Search for the biaxial strain in the (001) plane at which Mo (bcc) reaches a set volume per atom

At which biaxial strain in the (001) plane does the volume per atom of Mo (bcc) come to 15.957 Å³, within 0.020 Å³? I settle this with PET-OMat-S calculations in UPET. I can run the calculations only at the following settings: -0.75, 0, +0.75 and +1.5 %.

At 0 %, the first calculation yields 15.789 Å³. The last run left the value too low. Given that stretching a crystal usually gives it more volume, the next setting should be +1.5 %. With it I get 16.102 Å³.

Drawing a straight line through the last two runs puts the target at roughly +0.81 %. I take +0.75 %, the nearest available, and get 15.944 Å³. This is close enough to 15.957 Å³, so no further run is needed.